The runs below seek the share of Ga replaced by Al at which GaBAsN (P-6m2) has a mean nearest-neighbour distance of 1.905 Å, within 0.002 Å. All of them were carried out with PBEsol+D3(BJ) in GPAW. Because runs are possible only at 0, 33.3, 66.7 and 100 %, any setting outside this list lies beyond what the data set can address.

The initial run is made at 66.7 % and gives 1.879 Å. The value is below the target. Since one run alone does not tell in which direction to go, a second one follows at 33.3 %, giving 1.882 Å. That step moved toward the target without reaching it. Going further in the same direction, the run at 0 % gives 1.906 Å. With this the search was complete, since the result is within the tolerance.